### Search for a target shear modulus among crystals that contain titanium

Out of 15 crystals that contain titanium, I wanted one whose shear modulus came to 61.2 GPa within 5.0 GPa. I ran SevenNet-l3i5 calculations in SevenNet, one candidate after another. Earlier calculations had given the volume per atom for every candidate, listed below.

```
candidate	volume per atom (Å³)
TiTa2Mo2C5 (I4/mmm)	10.74
TiZnCS (R3m)	17.53
TiCrN2 (Pmm2)	8.86
SrHfTiPbO6 (Pmm2)	13.64
HfTi2N3 (P2_1/m)	10.35
TiNbRu2 (P4/mmm)	15.35
TiGe2SnO6 (P4/mmm)	12.38
LaTi2SbO6 (Cm)	12.97
Zr2TiVC4 (Pmmm)	11.53
BaSrZrTiO6 (Pmm2)	14.08
Ba2SrTi3O9 (P-3m1)	12.85
Ti2Al5Ni2Rh5 (P4mm)	13.62
TiSiSn2O8 (Immm)	10.93
Ti6TaWC8 (P2/m)	10.39
TiTa2NbCo8 (P3m1)	12.58
```

For crystals that contain titanium, a larger volume per atom had mostly gone with a lower shear modulus in earlier results. I chose candidates with that in mind. The first candidate was LaTi2SbO6, and its shear modulus came out as 47.3 GPa. The result was below the target, so the next candidate needed a smaller volume per atom. I chose TiGe2SnO6 (12.38 Å³), which gave 69.9 GPa. Joining the last two results with a straight line gave about 12.61 Å³ for the volume per atom needed. I picked TiTa2NbCo8 (12.58 Å³), the nearest one left, and got 58.1 GPa. That was it: TiTa2NbCo8 came out at 58.1 GPa, meeting the target of 61.2 GPa. The search took three runs.